### Finding the pressure that gives Cu5Au5Sn2 (P2) a chosen lattice parameter a

At which pressure does the lattice parameter a of Cu5Au5Sn2 (P2) come to 5.3772 Å, within 0.0050 Å? We determine this with r2SCAN in the unnamed plane-wave code. The available settings are 0, 2.5, 5, 7.5 and 10 GPa, and no others.

At 0 GPa, the first run yields 5.4051 Å.

The current result is too high. It is known that pressure usually shortens the lattice parameters. The search accordingly steps to 2.5 GPa, where the value becomes 5.3780 Å. The value falls within the tolerance, and the search concludes here.